## A target effective electron mass among crystals of four elements

The aim is an effective electron mass of 0.553 mₑ (within 0.020 mₑ) among 11 crystals of four elements. PBE calculations in SIESTA treat one candidate at a time. Earlier calculations give the minimum direct gap of each candidate, as listed below.

| candidate | structure | minimum direct gap (eV) |
|---|---|---|
| HfMoH2O6 | R-3 | 1.89 |
| Ba2LaNbSe6 | C2/m | 0.39 |
| BaCaZr2O6 | I-42m | 3.61 |
| InTl2AuCl6 | P-3m1 | 2.18 |
| K2ScAuCl6 | Fm-3m | 2.60 |
| Ba2LaTaO6 | R-3 | 3.68 |
| MgZn2CdSe4 | Pm | 1.35 |
| Y2ScGaN4 | P-42m | 0.54 |
| CsScSO | Pmm2 | 1.30 |
| ScGaIn2O6 | P-6m2 | 1.75 |
| Y2Sc2AlN5 | C2/m | 1.07 |

For crystals of four elements, earlier results show that a larger minimum direct gap mostly goes with a larger effective electron mass. This trend guides the choice of the next candidate.

The first candidate, ScGaIn2O6, gives an effective electron mass of 0.226 mₑ. Next is BaCaZr2O6, whose minimum direct gap of 3.61 eV is larger. Its result is 0.985 mₑ. The linear estimate for minimum direct gap is about 2.55 eV. Of the remaining candidates, K2ScAuCl6 (2.60 eV) is nearest and returns 0.519 mₑ. The search concluded without a match. Based on the results obtained and the rule guiding the selection, the desired crystal should have a minimum direct gap between 2.60 eV and 3.61 eV, yet none of the remaining untried candidates falls within this range. The closest computed value, 0.519 mₑ, was found for K2ScAuCl6.